**Finding the biaxial strain in the plane normal to [111] at which MgS (rock salt) reached a chosen shortest interatomic distance**

The aim of this part was to find the biaxial strain in the plane normal to [111] at which the shortest interatomic distance of MgS (rock salt) reached 2.575 Å, within 0.003 Å. To answer this, calculations were run with PBEsol in the unnamed plane-wave code. For this question, the available settings were -2.08, -1.25, 0, +0.42, +0.83, +1.67 and +2.5 %, and each run used one of these values.

The search began at 0 %, with a result of 2.591 Å.

At this point the value was too high. From physics, stretching a crystal usually moves its atoms apart. Following this, −1.25 % was run next and gave 2.576 Å. Since this lay within the tolerance, no further runs were needed, and two runs had been made in total.